**Target density for GaFeO3 (R-3): search over strain along [1-100] under uniaxial stress**

The question for GaFeO3 (R-3) is which strain along [1-100] under uniaxial stress gives a density of 5.68 g/cm³ within 0.01 g/cm³. Runs with PET-OMat-S in UPET settle it. The available runs cover -4.5, -3, -1.5 and 0 % and no other settings.

The search begins at 0 %, which gives 5.59 g/cm³.

So far the result is too low. It is known that stretching a crystal usually lowers its density. This points to −1.5 % as the next setting, which yields 5.62 g/cm³.

Drawing a straight line through the last two points gives about −4.5 %. The nearest setting we can use, −4.5 %, yields 5.68 g/cm³.

That meets the target of 5.68 g/cm³ within the tolerance. The search ends after three runs.